**Selection by maximum instantaneous d-shell moment from crystals of space group P3m1**

Target: maximum instantaneous d-shell moment of 1.75 μB (tolerance 0.02 μB). Candidates: 16 crystals of space group P3m1. Method: PBEsol+DMFT, w2dynamics, one candidate per run. Crystal structures were relaxed with r2SCAN before these calculations. The calculations assume a paramagnet at 600 K. The table lists the maximum lasting d-shell moment of every candidate, taken from earlier calculations.

| candidate | max. lasting moment of a d shell (μB) |
|---|---|
| CuAuPdSn2 | 0.006 |
| TiCrSiC3 | 1.360 |
| ZrHfRuN3 | 0.039 |
| HfV2SiC4 | 0.307 |
| Ru2SiGe3 | 0.116 |
| WMoSi2C4 | 0.201 |
| Nb2V2CN3 | 0.228 |
| TiMo3CN3 | 0.160 |
| Ta2WMoN4 | 0.062 |
| NbSi3C4 | 0.136 |
| CaTiN2 | 0.053 |
| TiCoN2 | 0.653 |
| Ta2VWN4 | 0.096 |
| ZrTaNb2N4 | 0.031 |
| NbWSi2C4 | 0.064 |
| TiWSi2C4 | 0.094 |

In earlier results for crystals of space group P3m1, maximum lasting d-shell moment and maximum instantaneous d-shell moment mostly rise together: a larger maximum lasting d-shell moment means a larger maximum instantaneous d-shell moment. This informs which candidate is tried.

NbWSi2C4 is calculated first. Result: 1.63 μB. The result falls short of the target. The next choice, WMoSi2C4, has a larger maximum lasting d-shell moment of 0.201 μB and gives 1.75 μB. Search complete: this crystal meets 1.75 μB.